At which biaxial strain in the (0001) plane does the maximum zone-centre phonon frequency without LO shift of SiC (wurtzite) reach 806 cm⁻¹, within 1 cm⁻¹? This question is answered by calculations with PBE in GPAW. Calculations can be carried out only at the following settings: -1.5, -0.75, 0, +0.75 and +1.5 %.

At 0 %, the calculation yields 813 cm⁻¹.

The value is above the target, and one run alone does not indicate the direction of change. A second run at -0.75 % gives 819 cm⁻¹.

A straight line through the last two runs reaches the target at about +0.88 %. The nearest available setting is +0.75 %, which gives 806 cm⁻¹.

This agrees with the target of 806 cm⁻¹ within the tolerance, which concludes the search after three runs.